# Setting the volume per atom of Sb2S3 (C2/m) by adjusting the share of Sb replaced by Bi

This search targets a volume per atom of 25.02 Å³ (within 0.04 Å³) for Sb2S3 (C2/m) by varying the share of Sb replaced by Bi. All runs use rev-vdW-DF2 in VASP. I could only run calculations at 0, 25, 50, 75 and 100 %, so the answer is restricted to these settings.

I begin at 25 %, where I find 24.91 Å³.

This is too low, and a single run does not show which direction to take, so I run a second calculation at 50 %. It gives 25.05 Å³.

I reach the target at 50 % with 25.05 Å³, after two runs in total.

An interpolation between the runs places exactly 25.02 Å³ near 44.6 %.